Finding the biaxial strain in the (0001) plane that gives Ga2InP3 (P3m1) the wanted band gap

At what biaxial strain in the (0001) plane does Ga2InP3 (P3m1) reach a band gap of 1.902 eV, within 0.003 eV? To find out, I run calculations with GLLB-SC in GPAW. Structural relaxation was done beforehand with r2SCAN. Runs are possible only at the following settings: -2.25, -1.5, -0.75 and 0 %.

The first run, at 0 %, gives 1.812 eV.
Only one direction is open now. The first run used the setting at the edge of the range and fell short, so the next run uses -0.75 %. Its result is 1.865 eV.
The straight line through the two latest points crosses the target at roughly -1.27 %. At -1.5 %, the nearest setting, the value is 1.896 eV.
The direction was right, the step too short. At -2.25 % the value is 1.904 eV.
This lies within the tolerance of the target, so the search ends here.
An interpolation between runs gives about -2.062 % for exactly 1.902 eV.